We want to find the strain along [001] under uniaxial stress at which ZrTi2NbSi4 (Pmmm) has a volume per atom of 15.514 Å³, within 0.005 Å³. The runs are done with PET-OMAD-S in UPET 0.3.1. Keep in mind that calculations are available only at 0, +0.8, +1.6 and +2.4 %, so the answer has to be one of these settings.

A first run at 0 % gives 15.415 Å³.

So far the result is too low. Recall that stretching a crystal usually gives it more volume. Following that, we try +1.6 % next and obtain 15.488 Å³.

Fitting a straight line to the last two results suggests +2.17 %. Rounding to the nearest available setting, we run +2.4 % and get 15.514 Å³.

This is within the tolerance, so the search stops here.